### GaIn3Te4 (I422): dependence of the density on biaxial strain in the (001) plane

Target: a density of 5.684 g/cm³ (tolerance 0.010 g/cm³) for GaIn3Te4 (I422), adjusted through the biaxial strain in the (001) plane. Method: r2SCAN, VASP 6.6.1. Calculations are available only at 0, +1, +2 and +3 %.

At +1 %, the first calculation yields 5.865 g/cm³.

It is known that stretching a crystal usually lowers its density. As the value so far is too high, the next run used +2 % and yielded 5.776 g/cm³.

A straight line through the last two runs reaches the target at about +3.0 %. The nearest available setting is +3 %, which gives 5.687 g/cm³.

This meets the target within the tolerance, so the search terminates.